The aim here is to find the strain along [110] under uniaxial stress at which Si (diamond) attains a uniaxial stress of −2.0 GPa, to within 0.4 GPa. The answer comes from calculations with SCAN, run in GPAW 26.7.0. Calculations are available only at the following settings: -2.4, -1.2, +1.2 and +2.4 %.

An initial run is made at +1.2 %, and it gives 2.1 GPa. It is well established that more stretching needs more tensile stress. As the current result was too high, the setting −2.4 % was the sensible next choice, and it returned −4.5 GPa. On a linear estimate from the last two runs, the target lies near −1.0 %. The nearest setting on offer is −1.2 %, with a result of −2.2 GPa. This meets the target within the tolerance, and three runs were needed in all.

The following table summarises each of these runs in turn, from the first to the last.

```
strain (%)  uniaxial stress (GPa)
1.2                           2.1
−2.4                         −4.5
−1.2                         −2.2
```